### Target electron affinity: a search across films that contain sulfur

Among 11 films that contain sulfur, I searched for one whose electron affinity equals 5.705 eV to within 0.080 eV, using LDA calculations in GPAW 26.7.0, one candidate at a time. The crystal structures had been relaxed with PBEsol before these calculations. Earlier calculations provide the band gap for each candidate, as listed in the following table.

| candidate | crystal structure | film | band gap (eV) |
|---|---|---|---|
| Cd2SeS(110) | P4/mmm | 5.5 Å | 0.51 |
| SrSnS3(010) | Pnma | 5.8 Å | 1.41 |
| TiSnS4(110) | Imma | 7.5 Å | 0.53 |
| MgCdS2(11-20) | P3m1 | 8.2 Å | 2.39 |
| Hf3Sn3Te2S10(110) | – | 8 Å, Te at the surface | 0.26 |
| CdS(110) | zinc blende | 10.4 Å | 1.40 |
| Pb2SeS(110) | P4mm | 12.3 Å | 1.00 |
| Zn3SeS2(11-20) | P3m1 | 7.7 Å | 2.14 |
| Na2LiH3S3(100) | – | 11 Å, Li at the surface | 2.78 |
| GeS(11-20) | R3m | 7.5 Å | 0.88 |
| HfSO(001) | P2_13 | 5.6 Å | 2.51 |

Earlier results for films that contain sulfur show that those with a larger band gap mostly have a smaller electron affinity. I used this to guide the choice of the next candidate.

Starting with SrSnS3(010), I obtain 4.878 eV. To raise the result, I turned to TiSnS4(110), which has a smaller band gap of 0.53 eV. Its result is 5.748 eV. That is within the tolerance of the target, and I stopped the search at this crystal.